The uniaxial stress of SiGeSn2 (Pmm2) is to be brought to 0.164 GPa, with a tolerance of 0.040 GPa, by varying the strain along [001] under uniaxial stress. All values are obtained from MACE-MPA-0 calculations in MACE. Calculations can be carried out at the following settings only: -1, -0.5, +0.5 and +1 %.

A first run is made at +1 %, and a value of 0.361 GPa is obtained. It is known that more stretching needs more tensile stress. With the current value too high, the setting is therefore moved to +0.5 %, and 0.183 GPa is obtained. This value is accepted, as it lies within the tolerance of the target.